### Lattice parameter a of ZnSnO2 (P4mm) as a function of pressure

This part of the data set records a search for the pressure that brings the lattice parameter a of ZnSnO2 (P4mm) to 3.8502 Å, to within 0.0010 Å, using calculations with PBE+D3(BJ) in GPAW. The settings available for runs are 0, 0.5, 1, 1.5 and 2 GPa, and each run uses exactly one of them.

Starting at 0 GPa, the value obtained is 3.8724 Å.
The result up to here was too high. Given that pressure usually shortens the lattice parameters, the appropriate next setting was 0.5 GPa, and it gave 3.8662 Å.
Drawing a straight line through the two most recent results puts the target at about 1.79 GPa. The closest setting that can be used is 2 GPa, which gives 3.8503 Å.
This is within the tolerance of the target, so the search ended here after three runs.